To find a crystal among 12 crystals of space group C2/m with a density of 12.691 g/cm³ (within 0.400 g/cm³), candidates were calculated one after another at the PBE level using CP2K 2026.2.

The table below gives the known mean atomic mass for all candidates.

| candidate | mean atomic mass (u) |
|---|---|
| Y6TaNbO14 | 46.88 |
| Ta2H | 120.97 |
| Ge4Sn3S7 | 62.22 |
| CoNi2Pt | 92.85 |
| Ta3WC4 | 96.84 |
| Ti5S8 | 38.14 |
| CsAuBr3 | 113.92 |
| WCO | 70.62 |
| BaZr2O5 | 49.97 |
| GaIn2Sb2P | 95.64 |
| YScN2 | 40.47 |
| Cd4SeS3 | 78.10 |

Since earlier results for crystals of space group C2/m show that a higher mean atomic mass mostly goes with a higher density, the candidates are chosen with this in mind.

The first candidate is Y6TaNbO14, with a calculated density of 5.829 g/cm³. With the result below the target, we turned to CoNi2Pt, whose mean atomic mass of 92.85 u is higher, and found 12.430 g/cm³. Since this lies within the tolerance, this crystal is the one that was looked for, and two runs were needed in all.